# Searching crystals of space group Pnma for a chosen formation energy

A formation energy of -2.47 eV/atom, within 0.09 eV/atom, is wanted from one of 12 crystals of space group Pnma. Calculations with PBE+U in VASP 6.6.1 test the candidates one after another.

Each candidate's volume per atom, taken from earlier calculations:

| candidate | volume per atom (Å³) |
|---|---|
| VTlAgO4 | 17.1 |
| Gd3ZnGe2 | 24.2 |
| DyNiO3 | 10.9 |
| EuGaIn4Au | 25.3 |
| KMnAg2O3 | 15.9 |
| TlNiCuO2 | 16.1 |
| EuZnSe2 | 26.3 |
| GdAlO3 | 10.7 |
| NdCoO3 | 11.9 |
| FeRhO3 | 10.3 |
| Mg2CoO3F | 12.3 |
| Gd2VB2 | 19.1 |

In crystals of space group Pnma, a larger volume per atom tends to come with a higher formation energy. Earlier results show this, and it steers the next pick.

We start with GdAlO3, which gives -3.68 eV/atom.

That is too low. So we take a crystal with a larger volume per atom: VTlAgO4, at 17.1 Å³. It gives -1.54 eV/atom.

Assuming a straight line through the last two results, the target lies at a volume per atom of about 14.3 Å³. We pick KMnAg2O3, whose volume per atom of 15.9 Å³ is closest, and get -1.04 eV/atom.

The result for KMnAg2O3 moved away from the target, against the rule of thumb. So volume per atom is not all that counts. The search goes on. We need to come down, so we choose DyNiO3, whose volume per atom is smaller, at 10.9 Å³. This gives -2.52 eV/atom.

So this crystal is the one. The search took four runs.